Pressure as a control on the mean nearest-neighbour distance of KYSn2O6 (Amm2)

The aim is to find the pressure at which KYSn2O6 (Amm2) attains a mean nearest-neighbour distance of 2.0863 Å, to within 0.0010 Å. Calculations with LDA in CP2K 2026.2 provide the answer. Runs are available at 0, 2.5, 5 and 7.5 GPa and at no other settings.

The first run, at 0 GPa, gives 2.1021 Å. The value so far is too high. Since pressure usually brings the atoms closer together, the search moves to 2.5 GPa, which gives 2.0936 Å.

A straight line through the last two runs reaches the target at about 4.6 GPa. The nearest available setting is 5 GPa, and it gives 2.0859 Å. This meets the target of 2.0863 Å within the tolerance, so no further runs are needed.